The formation energy of crystals that contain zinc: a search for a given value

Among 10 crystals that contain zinc, a crystal with a formation energy of −0.5407 eV/atom, within 0.0700 eV/atom, was sought. Candidates were calculated one after another with LAK in VASP. Values of the volume per atom for all candidates came from earlier calculations and are shown below.

\begin{tabular}{lrr}
\hline
candidate & structure & volume per atom (Å³) \\
\hline
ZnGeAs2 & I-42d & 23.8 \\
ScZnInO4 & R3m & 13.0 \\
MgZn3S4 & Pmm2 & 20.9 \\
Zn3CdO4 & P-4m2 & 13.4 \\
ZnGe2O3 & C2/m & 14.1 \\
Zn2SeO & P-4m2 & 17.1 \\
CaZnO2 & I4\_1/amd & 12.2 \\
Zn3CdSeS3 & Amm2 & 22.6 \\
Mg3ZnSe4 & P4/mmm & 20.5 \\
ZnPbS2 & R-3m & 22.0 \\
\hline
\end{tabular}

Earlier results for crystals that contain zinc showed that those with a larger volume per atom mostly had a higher formation energy, and this guided the choice of candidates. Starting with ScZnInO4, the formation energy was found to be −2.5600 eV/atom. As the result lay below the target, ZnGeAs2 was taken next for its larger volume per atom of 23.8 Å³, and it gave −0.2556 eV/atom. A straight line through the last two results gave about 22.5 Å³ for the volume per atom at the target. The candidate left closest to this was Zn3CdSeS3, at 22.6 Å³, and it gave −0.9793 eV/atom. No candidate was found to meet the requirement. From the computed values and the search rule, the volume per atom of the wanted crystal was expected to lie between 22.6 Å³ and 23.8 Å³. None of the candidates not yet calculated fell there. The best result remained −0.2556 eV/atom, obtained for ZnGeAs2, after three runs in total.